Screening crystals of two elements by band gap

Which of 12 crystals of two elements has a band gap of 6.0 eV, within 0.2 eV? We calculate the band gap for one candidate at a time with mTASK in VASP. The crystal structures had been relaxed with r2SCAN before these calculations. The mean atomic mass of each candidate is already known and is listed below.

```
candidate,structure,mean atomic mass (u)
TiO2,I4_1/amd,27
PbS2,Fd-3m,90
CdO,wurtzite,64
SrO2,I4/mmm,40
AlN,R3m,20
MgTe,wurtzite,76
AlN,wurtzite,20
WP2,Cmc2_1,82
ZnS,zinc blende,49
GaSb,wurtzite,96
MoB2,P6/mmm,39
CdTe,NiAs type,120
```

Earlier results for crystals of two elements show that those with a higher mean atomic mass mostly have a smaller band gap, and we use this to guide the choice.

1. For the first candidate, MgTe, the calculation gives 5.3 eV.
2. Too low, so we move to a lower mean atomic mass and try ZnS (49 u). Its result is 4.1 eV.
3. ZnS takes us further from the target, which the rule of thumb does not predict. The mean atomic mass alone does not decide the outcome, so the search goes on. To bring the result up, we choose AlN (wurtzite), whose mean atomic mass is lower at 20 u. The calculation gives 6.1 eV.

With this result inside the tolerance, the search has found its crystal after three runs.